Task: find the biaxial strain in the (0001) plane at which the elastic constant C11 of C (P6_3/mmc) reaches 1036 GPa, within 20 GPa. Calculations use rev-vdW-DF2 in Quantum ESPRESSO 7.5. Results can be obtained only for -1.2, 0, +1.2 and +2.4 %.

We begin at +2.4 % and get 905 GPa.
Run one was made at an extreme setting and came out too low. That leaves settings on one side only. 0 % is next, with a result of 1069 GPa.
The target lies between the results at 0 % and +2.4 %. Next is +1.2 %, between them. It gives 985 GPa.
The target 1036 GPa sits between the results for 0 % and +1.2 %. These settings are neighbours, and no setting lies between them. Neither result is within the tolerance. Best result: 1069 GPa, from 0 %. Estimated crossing point on a straight line: about +0.5 %.